### Setting the thickness of a film with (11-20) faces to match a wanted band gap for MgCdSeS (P3m1)

We want to find the thickness of a film with (11-20) faces at which MgCdSeS (P3m1) has a band gap of 2.38 eV, give or take 0.02 eV. The runs use r2SCAN in VASP. The settings available for a run are 6.2, 8.3, 10.4 and 12.5 Å, and nothing in between.

The first run, at 10.4 Å, gives 2.47 eV. That is too high, and one run does not tell us which way to go, so we try 8.3 Å next. It gives 2.66 eV. The last step went the wrong way, so we turn around and try 12.5 Å, on the other side. It gives 2.38 eV. Since the value is within the tolerance, the workflow stops at this point.